At which strain along [100] under uniaxial stress does the density of MnFeNi (Fmm2) come to 8.430 g/cm³, within 0.004 g/cm³? To answer this, PBE calculations are run in the unnamed code at several settings. No run can be made at settings other than -1, 0, +1 and +2 %.

Starting at -1 %, the calculation returns 8.514 g/cm³. So far the value is too high. It is known that stretching a crystal usually lowers its density, and this points to 0 % as the next setting. The run there returns 8.489 g/cm³. The last two results define a straight line that reaches the target at about +2.4 %. Since the closest setting available is +2 %, the next run uses it and gives 8.432 g/cm³. The search is complete after three runs, because this value is within the tolerance.